Let me now determine at which biaxial strain in the (10-10) plane the in-plane stress of SnGeSiC (R3m) equals −1.7 GPa to within 0.4 GPa. I calculate it with PBE, running VASP 6.6.1. My calculations are limited to the following settings: -2.4, -1.2, +1.2 and +2.4 %.

The first run, at +2.4 %, gives 3.5 GPa. Since the value is too high and more stretching needs more tensile stress, I shift to +1.2 %. The result there is 1.9 GPa. A linear estimate based on the last two runs points to about −1.5 %. At −1.2 %, the nearest available setting, the result is −1.9 GPa. This is close enough to the target of −1.7 GPa, and the search ends after three runs.